The search looked for an effective hole mass of 0.68 mₑ, within 0.04 mₑ, among 13 crystals that contain iodine. Each candidate was calculated in turn in VASP at the PBEsol level.

Below, each candidate is listed with its minimum direct gap, taken from earlier calculations.

| candidate | minimum direct gap (eV) |
|---|---|
| NaAg3I4 (P-43m) | 1.7 |
| Li3Ag3I5Br (P3m1) | 1.5 |
| CsGeI3 (P4/mbm) | 0.3 |
| Rb2SeI3Cl3 (R3m) | 1.5 |
| Cs2SeI3Br3 (R3m) | 1.3 |
| Cs2Tl2I3Cl3 (R3m) | 0.9 |
| CsICl2 (R-3m) | 2.5 |
| Cu2AuI3 (P3m1) | 0.5 |
| CsKPb2I6 (P4/mmm) | 1.2 |
| Cs3RbI3Cl (R-3m) | 3.7 |
| Li2SnPbI6 (P4/mmm) | 0.5 |
| K2SI3Br3 (R3m) | 0.9 |
| K2Ge2I3Br3 (Cm) | 0.6 |

Earlier results for crystals that contain iodine showed that those with a larger minimum direct gap mostly had a larger effective hole mass, and this guided the choice of candidates.

First, Cs3RbI3Cl was taken, giving an effective hole mass of 0.77 mₑ.

A candidate with a smaller minimum direct gap was needed because the result was too high. CsICl2, with 2.5 eV, gave 1.31 mₑ.

Contrary to the rule of thumb, CsICl2 gave a value further from the target. The minimum direct gap alone did not decide the outcome. Since the value exceeded the target, the next candidate was Cs2Tl2I3Cl3, with a smaller minimum direct gap of 0.9 eV. Its result was 0.68 mₑ.

With this result the crystal sought was found, and no further candidates were calculated.